This section searches 14 films that contain indium for one with an electron affinity of 4.379 eV, within 0.060 eV, calculating one candidate at a time with LDA in GPAW. Geometries come from an earlier relaxation with PBEsol.

The table below lists the band gap of each candidate, taken from earlier calculations.

```
candidate         crystal structure                     film  band gap (eV)
InAuTe2(11-20)                 P3m1                    9.1 Å            0.9
In2PN(11-20)                    R3m                    3.8 Å            1.6
In4Te3O3(010)                    Cm                    4.2 Å            1.5
AlInSbAs(11-20)                P3m1                    8.6 Å            1.1
InAs(110)               zinc blende                   10.7 Å            0.6
Ga2InN3(110)                      –  10 Å, In at the surface            0.2
LiInTe2(11-20)                 P3m1                    6.8 Å            1.1
GaIn3N4(10-10)                    –  12 Å, Ga at the surface            0.4
NaInSe2(11-20)                 R-3m                    7.9 Å            1.7
AlGaInSb3(11-20)               P3m1                    8.9 Å            0.7
In2O3(0001)                       –  10 Å, In at the surface            1.4
InN(10-10)                        –  12 Å, In at the surface            0.3
LiInO2(11-20)                  R-3m                    6.4 Å            1.5
In3Sb2As(100)                 I-4m2                    4.5 Å            0.8
```

Guiding the choice is a trend seen in earlier results for films that contain indium: a larger band gap mostly goes with a smaller electron affinity.

The search begins with AlInSbAs(11-20), which gives 3.989 eV. Too low. Moving to a smaller band gap, the next choice is In3Sb2As(100) (0.8 eV), which yields 4.191 eV. Since the result is too low, the next candidate has a smaller band gap. InAs(110), with 0.6 eV, gives 4.355 eV. This is the crystal that was looked for, and the search ends here.